### Search for a defect formation energy target among point defects in crystals that contain oxygen

The task is to find, among 13 point defects in crystals that contain oxygen, one with a defect formation energy within 0.40 eV of 9.03 eV. Each candidate requires a separate PBEsol calculation in VASP. For each candidate, the outward shift of the neighbours is available from earlier calculations. The values are these:

```json
[
  {"candidate": "MgGeO3", "crystal structure": "R-3", "defect": "Mg vacancy, cell of 39 atoms", "mean outward shift of neighbours (Å)": 0.088},
  {"candidate": "CoAgO2", "crystal structure": "R-3m", "defect": "O vacancy, cell of 27 atoms", "mean outward shift of neighbours (Å)": -0.207},
  {"candidate": "ZnAl4CdO8", "crystal structure": "F-43m", "defect": "Al vacancy, cell of 27 atoms", "mean outward shift of neighbours (Å)": 0.220},
  {"candidate": "Ba2TiMoO6", "crystal structure": "P4/mmm", "defect": "O vacancy (next to 1 Mo and 1 Ti), cell of 29 atoms", "mean outward shift of neighbours (Å)": 0.060},
  {"candidate": "Al3InO6", "crystal structure": "Cm", "defect": "In-on-Al antisite (site 2 of 3), cell of 30 atoms", "mean outward shift of neighbours (Å)": 0.198},
  {"candidate": "Si2GeSnO8", "crystal structure": "Pm", "defect": "O vacancy (site 7 of 8), cell of 47 atoms", "mean outward shift of neighbours (Å)": -0.047},
  {"candidate": "MnCr2O4", "crystal structure": "I4_1md", "defect": "Mn-on-Cr antisite, cell of 28 atoms", "mean outward shift of neighbours (Å)": 0.032},
  {"candidate": "TaCrO4", "crystal structure": "Cmmm", "defect": "Cr-on-Ta antisite, cell of 24 atoms", "mean outward shift of neighbours (Å)": -0.001},
  {"candidate": "ZrTi2Pb3O9", "crystal structure": "Cmm2", "defect": "Ti vacancy, cell of 29 atoms", "mean outward shift of neighbours (Å)": 0.301},
  {"candidate": "MgTaNbO6", "crystal structure": "P-42_1m", "defect": "Nb-on-Ta antisite, cell of 36 atoms", "mean outward shift of neighbours (Å)": -0.003},
  {"candidate": "Mg6ZnO7", "crystal structure": "C2/m", "defect": "Zn-on-Mg antisite (site 2 of 3), cell of 42 atoms", "mean outward shift of neighbours (Å)": 0.027},
  {"candidate": "InGaZnO4", "crystal structure": "R3m", "defect": "In vacancy, cell of 27 atoms", "mean outward shift of neighbours (Å)": 0.207},
  {"candidate": "TiIrO4", "crystal structure": "Cmmm", "defect": "O vacancy (next to 1 Ir and 2 Ti), cell of 23 atoms", "mean outward shift of neighbours (Å)": -0.041}
]
```

For point defects in crystals that contain oxygen, earlier results indicate that the defect formation energy is mostly higher where the outward shift of the neighbours is larger. The search uses this as a guide.

Starting with the Mn-on-Cr antisite in MnCr2O4, the calculated defect formation energy is 0.97 eV. Since the value lies below the target, the Al vacancy in ZnAl4CdO8 is chosen for its larger outward shift of the neighbours of 0.220 Å. It yields 11.49 eV. A straight line through the last two results puts the target at an outward shift of the neighbours of about 0.176 Å. Of the crystals left, the In-on-Al antisite in Al3InO6 comes nearest, with 0.198 Å, and gives 3.82 eV. Too low. Next: the In vacancy in InGaZnO4, with a larger outward shift of the neighbours (0.207 Å). Result: 8.67 eV. This crystal is the one sought, and the search ends after four runs.